## Protocol: setting the volume per atom of HfTi2NbO8 (Cmm2) through the strain along [100] under uniaxial stress

The aim of this experiment is to find the strain along [100] under uniaxial stress at which HfTi2NbO8 (Cmm2) has a volume per atom of 11.73 Å³, with a tolerance of 0.01 Å³. The runs use MACE-MPA-0 in MACE. We can perform runs at -2, -1, 0, +1 and +2 %, but at no other settings.

A first calculation at -2 % returns 11.61 Å³.

So far the result is too low. It is known that stretching a crystal usually gives it more volume. The search therefore continues with 0 %, and the calculation returns 11.73 Å³.

The result lies close enough to the target of 11.73 Å³, and the search stops after two runs.